Aim of these runs: find the biaxial strain in the (10-10) plane at which the in-plane stress of GeSn2Se3 (P-3m1) comes to -1.4 GPa within 0.3 GPa. Method: PBEsol, program: VASP 6.6.1. I can only run the calculations at -3, -1.5, +1.5 and +3 %.

The first setting I try is +3 %. Result: 2.6 GPa.

The last result is too high, and more stretching needs more tensile stress. I therefore chose -1.5 % as the next setting. Result: -1.6 GPa.

That is inside the tolerance, and I need no further runs.